The aim is to find the strain along [110] under uniaxial stress at which SrCaTi2O6 (I-42m) has a transverse strain of 0.42 %, within 0.03 %. Method: PBE in VASP 6.6.1. Calculations can be done at -1, -0.5, +0.5 and +1 % and at no other setting.

At +0.5 % the result is −0.10 %. −1 % comes next, because a crystal that is stretched in one direction usually shrinks across it and the value so far is too low. It gives 0.41 %. This is within the tolerance of the target, so the search ends.